A search is made among 13 crystals that contain sulfur for a band gap of 2.218 eV, within 0.100 eV. One candidate at a time is calculated, with HSE06 in VASP. Prior to these calculations, all structures had been relaxed with r2SCAN.

Each candidate's mean atomic mass is known from the start. The values are as follows.

\begin{tabular}{lrr}
\hline
candidate & structure & mean atomic mass (u) \\
\hline
Cd4PbSe2S3 & I4mm & 91 \\
Ga4Te2SeS3 & Cm & 71 \\
TaS & I4\_1md & 107 \\
MgHg2Se2S & P3m1 & 103 \\
Zr3HfSe2S6 & C2 & 67 \\
Mg2Zn3TeS4 & R3m & 50 \\
CdS & rock salt & 72 \\
Cd5Se4S & R3m & 91 \\
B2CS & I-42d & 16 \\
TiS2 & P4\_2/nmc & 37 \\
ZnPb3S4 & Pm-3m & 102 \\
TiSeS & Cc & 53 \\
Zn7Se3S4 & R3m & 59 \\
\hline
\end{tabular}

Earlier results for crystals that contain sulfur show that those with a higher mean atomic mass mostly have a smaller band gap. This was used to guide the choice. Cd4PbSe2S3 is calculated first. Its band gap comes out as 0.000 eV. Too low. Next comes TiS2, whose mean atomic mass is lower (37 u). Result: 0.729 eV. The value lies below the target. A lower mean atomic mass is therefore sought, and B2CS, at 16 u, gives 2.237 eV. This crystal is the one sought, and the search ends.